A density of 7.291 g/cm³, within 0.020 g/cm³, was sought for Ba2HfTiO6 (P4/mmm) by varying the biaxial strain in the (100) plane. All runs were performed with r2SCAN in VASP. Calculations can be performed only at the following settings: -1.6, -0.8, 0, +0.8 and +1.6 %.

Initially, a value of 7.374 g/cm³ was obtained at −0.8 %. Because stretching a crystal usually lowers its density, a value that is too high indicates on which side the next setting should lie. Accordingly, 0 % was tried, with a result of 7.292 g/cm³. This lies within the tolerance, and the search was ended after two runs.